In this example we have 12 cadmium-doped crystals and want to find one whose change in volume per atom is 0.966 %, within 0.100 %. The change in volume per atom is calculated for one candidate at a time, using r2SCAN in VASP 6.6.1.

For each candidate we also know the distance to the site's neighbours from previous calculations. These values are collected in the following table.

```
candidate,crystal structure,defect,mean distance to neighbours (Å)
NaIO2F2,Cmcm,"Cd-doped, cell of 24 atoms",2.252
Al2In3Sb3As2,R3m,"Cd-doped, cell of 30 atoms",2.766
AlN,wurtzite,"Cd-doped, cell of 72 atoms",2.166
GaIn2P3,P3m1,"Cd-doped, cell of 24 atoms",2.524
Cu2AgSn,P-6m2,"Cd-doped, cell of 32 atoms",2.716
Al2InN3,P3m1,"Cd-doped, cell of 36 atoms",2.241
Ga3InP4,Amm2,"Cd-doped, cell of 32 atoms",2.494
SrAlSi,P-6m2,"Cd-doped, cell of 24 atoms",2.532
LiMnF3,R-3,"Cd-doped, cell of 40 atoms",2.421
NaLuS2,R-3m,"Cd-doped, cell of 28 atoms",2.847
Cu2HgBr4,I-42m,"Cd-doped, cell of 35 atoms",2.637
Al2SbAs,P-4m2,"Cd-doped, cell of 32 atoms",2.701
```

For cadmium-doped crystals, earlier results suggest that a larger distance to the site's neighbours usually goes together with a smaller change in volume per atom. This gives us a useful hint about which candidate to try next.

A first calculation for Cd-doped Cu2HgBr4 gives −0.348 %. This is too low, so we next try a crystal with a smaller distance to the site's neighbours: Cd-doped LiMnF3, whose distance to the site's neighbours is 2.421 Å. It gives 4.543 %. From a linear estimate based on the last two results, the target lies at a distance to the site's neighbours of about 2.579 Å. Among those left, Cd-doped SrAlSi is nearest (2.532 Å) and gives 1.001 %. Since this result falls within the tolerance, we have found the crystal that matches 0.966 %, after three runs.